**Screening of crystals of the Cu3Au type for a chosen lattice parameter a**

Which of 8 crystals of the Cu3Au type has a lattice parameter a of 5.1145 Å, within 0.0500 Å? We calculate lattice parameter a for one candidate at a time, at the RPBE level with VASP. Known values of mean atomic mass for all candidates are given in the following table.

```json
[
  {"candidate": "Cu3Au", "mean atomic mass (u)": 96.9},
  {"candidate": "ScAl3", "mean atomic mass (u)": 31.5},
  {"candidate": "GdIn3", "mean atomic mass (u)": 125.4},
  {"candidate": "AlNi3", "mean atomic mass (u)": 50.8},
  {"candidate": "FeNi3", "mean atomic mass (u)": 58.0},
  {"candidate": "SrBi3", "mean atomic mass (u)": 178.6},
  {"candidate": "Os3Ge", "mean atomic mass (u)": 160.8},
  {"candidate": "In3As", "mean atomic mass (u)": 104.8}
]
```

Within crystals of the Cu3Au type, previous results link a higher mean atomic mass mostly to a larger lattice parameter a. The next candidate is chosen with this in mind.

1. The calculation for In3As comes first and returns 4.7288 Å.
2. Since the value is too low, GdIn3 is tried next, having a higher mean atomic mass of 125.4 u. It yields 4.7354 Å.
3. Next is Os3Ge, whose mean atomic mass of 160.8 u is higher. Its result is 3.8962 Å.
4. This departure for Os3Ge shows that mean atomic mass does not fully determine the outcome. We continue with the remaining candidates. A higher mean atomic mass is needed, and SrBi3 (178.6 u) is calculated next, returning 5.1404 Å.

This crystal is the one sought, and the search ends after four runs.